This entry documents a search for the pressure at which Sn (diamond) attains a mean nearest-neighbour distance of 2.8509 Å (tolerance 0.0020 Å), using PET-MAD-S 1.6 in UPET. Results exist for the settings 0, 0.5, 1 and 2 GPa only. Intermediate settings were not computed.

The first run, at 2 GPa, gives 2.8056 Å. As pressure usually brings the atoms closer together, and the value obtained so far was too low, the search continued with 0.5 GPa. The result was 2.8376 Å. A straight line through the last two runs reaches the target at about -0.12 GPa. The nearest available setting is 0 GPa, which gives 2.8496 Å. As the result falls within the tolerance, the search is complete.

A complete list of the runs described above follows, arranged in the order of execution.

| pressure (GPa) | mean nearest-neighbour distance (Å) |
|---|---|
| 2 | 2.8056 |
| 0.5 | 2.8376 |
| 0 | 2.8496 |